### Tuning the density of TiSiC2 (P6_3mc) through the strain along [0001] under uniaxial stress

We ask at which strain along [0001] under uniaxial stress the density of TiSiC2 (P6_3mc) reaches 3.538 g/cm³ within 0.006 g/cm³, and answer this with PBE calculations in VASP. We compute this quantity only at -3, -1.5, 0, +1.5 and +3 %.

We start at +3 % and obtain 3.444 g/cm³. Because stretching a crystal usually lowers its density and the present value is too low, we choose 0 % as the next setting. It gives 3.507 g/cm³.

A straight line through the last two runs reaches the target at about −1.5 %. The nearest available setting, −1.5 %, gives 3.537 g/cm³. The value at −1.5 %, 3.537 g/cm³, satisfies the target, so we stop after three runs.